Pressure needed to reach a target lattice parameter a in TiWO5 (I4mm)

The task is to find the pressure at which TiWO5 (I4mm) has a lattice parameter a of 5.1069 Å, to within 0.0010 Å. The calculations use PET-MAD-S 1.6+D3(BJ) in UPET 0.3.1. Calculations are available only at the following settings: 0, 1.5, 3 and 6 GPa.

At 1.5 GPa, the starting point, the result is 5.1145 Å. The value so far is too high. Since pressure usually shortens the lattice parameters, the next setting to try is 6 GPa, which gives 5.0956 Å. The last two results, joined by a straight line, reach the target at about 3.3 GPa. Taking the nearest available setting, 3 GPa, gives 5.1070 Å. This is within the tolerance, so the search ends here.

The following table gathers the runs from the text above, kept in the order in which they were done.

```
pressure (GPa)   a (Å)
1.5             5.1145
6               5.0956
3               5.1070
```